### Tuning the distance to the site's neighbours of NiRuSi2 (Pmn2_1) by share of Si replaced by Al

The distance to the site's neighbours of NiRuSi2 (Pmn2_1) is to reach 2.4736 Å, within 0.0030 Å, by a suitable choice of share of Si replaced by Al. Calculations with PBE in VASP 6.6.1 find it. Only the settings 0, 6.25, 12.5 and 25 % can be used for runs.

Start at 25 %: the result is 2.5331 Å. An end setting was used first and its value is too high. Only one side is left to search, and 12.5 % comes next, with 2.5251 Å. Right direction, but not far enough. Going on to 0 % gives 2.4719 Å. This is within the tolerance, and the search stops here, after three runs.